In this example we search among 11 crystals of space group Cmcm that contain oxygen. The goal is a density of 6.11 g/cm³, within 0.09 g/cm³. We run r2SCAN calculations in VASP, one candidate after another. Before starting, look at the mean atomic mass. The table gives it for all candidates.

| candidate | mean atomic mass (u) |
|---|---|
| LiTaO3 | 47.2 |
| CsAuO | 115.3 |
| MnSO4 | 25.2 |
| Ba2ZrTiO6 | 51.0 |
| CaTiO3 | 27.2 |
| Sr3Sn2O7 | 51.0 |
| CrSbO4 | 39.6 |
| CaTeO4 | 38.6 |
| SrPtS2O | 72.6 |
| SrLaCuO4 | 50.6 |
| HfAl2O5 | 39.1 |

We can use earlier results for crystals of space group Cmcm that contain oxygen. In these, a higher mean atomic mass usually comes with a higher density. So the mean atomic mass helps us choose. Our first choice is CsAuO. For it we obtain 6.22 g/cm³. The result is above what we want. We turn to SrPtS2O, which has a lower mean atomic mass of 72.6 u. Its calculation gives 6.09 g/cm³. That is a match. The crystal meets the target of 6.11 g/cm³, and the search ends after two runs.